Progress on matching a set band gap among crystals that contain rubidium

We set out to find which of 9 crystals that contain rubidium has a band gap of 5.601 eV, within 0.200 eV, calculating the band gap with RPBE in GPAW 26.7.0 for one candidate at a time. We took the crystal structures as relaxed earlier with PBE. The table below gives the mean atomic mass of each candidate, which was known before the search began.

\begin{tabular}{lr}
\hline
candidate & mean atomic mass (u) \\
\hline
CsRbSc2Se4 (C2/m) & 78 \\
RbKCl2 (P4/mmm) & 49 \\
CsRbPdBiAs (Amm2) & 122 \\
Rb3Au3Sb2 (R-3m) & 136 \\
RbHf2AlS5O (Amm2) & 65 \\
Cs2RbBiF6 (Fm-3m) & 67 \\
CsRbSnI4Br2 (Cm) & 112 \\
RbAsF6 (R-3) & 34 \\
Cs2RbInF6 (Fm-3m) & 58 \\
\hline
\end{tabular}

Since earlier work on crystals that contain rubidium found that a higher mean atomic mass usually accompanies a smaller band gap, the candidates were chosen with this in mind.

The search opened with Cs2RbBiF6, which gave 4.907 eV. That was lower than wanted, so the search continued with Cs2RbInF6, which has a lower mean atomic mass at 58 u. Its result was 5.603 eV. This is the crystal that was sought, so the search ended here after two runs.